### Among crystals of space group P4/mmm that contain ruthenium, a crystal with the right transverse speed of sound

The task is to pick out, among 10 crystals of space group P4/mmm that contain ruthenium, one with a transverse speed of sound of 2.163 km/s, within 0.050 km/s. Each candidate is calculated in turn with SevenNet-0 in SevenNet 0.13.0.

What earlier calculations tell us about the mean nearest-neighbour distance of the candidates is summarised in this table.

```
candidate	mean nearest-neighbour distance (Å)
BaSrRu2O6	2.165
Al2FeRu	2.552
NbCo2Ru	2.612
Al2CoRu	2.526
Ti2CuRu	2.672
Al2PdRu	2.603
NiPt2Ru	2.701
AlRu2Mo	2.647
BaSrTiRuO6	2.148
Ba2TiRuO6	2.178
```

Among crystals of space group P4/mmm that contain ruthenium, the mean nearest-neighbour distance and the transverse speed of sound tend to move in opposite directions in earlier results, so a larger mean nearest-neighbour distance points to a lower transverse speed of sound. This helps decide where to look.

The first candidate is Al2PdRu, and its transverse speed of sound comes out at 2.524 km/s.

The value lies above the target. A larger mean nearest-neighbour distance is needed, and NiPt2Ru, with 2.701 Å, gives 2.150 km/s.

This is within the tolerance of the target value, so this crystal is the answer.